The question is which of 11 crystals that contain aluminium has a minimum direct gap of 1.345 eV, within 0.080 eV. We calculate the minimum direct gap with PBEsol in VASP 6.6.1, one candidate at a time.

For each candidate we already know the mean atomic mass, as shown below.

| candidate | structure | mean atomic mass (u) |
|---|---|---|
| LaAlO3 | R3 | 43 |
| AlBiS3 | P2_1/m | 66 |
| AlGa6InN8 | Pm | 42 |
| AlGa6As4P3 | R3m | 60 |
| Al5AsP4 | I-4 | 33 |
| Al2Ga3AsP4 | Cm | 46 |
| Al3GaSbAs3 | Ima2 | 62 |
| AlAuTe2 | I-42d | 120 |
| YAlGa2N4 | I-4 | 39 |
| Al5GaAs6 | P31m | 55 |
| Sr3NbAlO7 | I4mm | 41 |

Among crystals that contain aluminium, a higher mean atomic mass has mostly gone together with a smaller minimum direct gap in earlier results. That trend helps decide which candidate to try next.

For the first candidate, AlGa6As4P3, the result is 0.932 eV.

The target lies higher, so we went to a crystal with a lower mean atomic mass: Al5GaAs6, at 55 u, which gives 1.412 eV.

With this value inside the tolerance, the search is complete and this crystal is the answer.